## Locating the pressure that yields a desired volume per atom for LiTa2HO6 (R3)

At which pressure does the volume per atom of LiTa2HO6 (R3) reach 9.504 Å³, within 0.050 Å³? We answer this with PBE calculations in the unnamed plane-wave code. Runs can be carried out only at 0, 5, 10 and 20 GPa, with no intermediate settings.

The search begins at 0 GPa, with a result of 9.883 Å³. The value obtained so far is too high. It is known that pressure lowers the volume per atom, so the search moves to 10 GPa and obtains 9.360 Å³.

Drawing a straight line through the last two results points to about 7.2 GPa. The run at 5 GPa, closest to this, gives 9.602 Å³. Between the neighbouring settings 5 GPa and 10 GPa, the results enclose the target of 9.504 Å³ without either falling inside the tolerance. The best available value is 9.602 Å³, obtained with 5 GPa. Interpolating linearly, the target would be reached at about 7.0 GPa.

All runs described above are listed below in the order performed.

| pressure (GPa) | volume per atom (Å³) |
|---|---|
| 0 | 9.883 |
| 10 | 9.360 |
| 5 | 9.602 |